### CdPtH6 (R-3): the pressure needed for a wanted density

The aim is to find the pressure at which CdPtH6 (R-3) has a density of 8.5 g/cm³, to within 0.1 g/cm³. I use LDA in GPAW. Available settings: 0, 1.5, 3 and 6 GPa. Calculations at other settings are not possible.

My first run is at 0 GPa. It gives 7.6 g/cm³. My current result is too low, and pressure raises the density. I therefore chose 1.5 GPa and obtained 7.9 g/cm³. The value moved the right way but stopped short, so I try 3 GPa, further along. It gives 8.1 g/cm³. Drawing a straight line through the last two results puts the target near 6.0 GPa. At 6 GPa, the nearest setting, I obtain 8.5 g/cm³. This result lies within the tolerance of the target, and I stop after four runs.